The question is which pressure brings the lattice parameter a of MgSnN2 (R3m) to 3.395 Å, within 0.004 Å. Calculations with PET-OMAD-S in UPET 0.3.1 answer it. Runs are possible only at 0, 2.5, 5, 7.5 and 10 GPa.

Starting at 0 GPa yields 3.407 Å. The value so far is too high. It is known that pressure usually shortens the lattice parameters. This points to 5 GPa. The run there gave 3.366 Å. Fitting a straight line to the last two points puts the target at about 1.5 GPa. The run at 2.5 GPa, the nearest option, gives 3.385 Å. The results for 0 GPa and 2.5 GPa straddle 3.395 Å. These settings are neighbours. Neither result is close enough. 2.5 GPa gives the nearest value, 3.385 Å. A straight line between the two results meets the target near 1.4 GPa.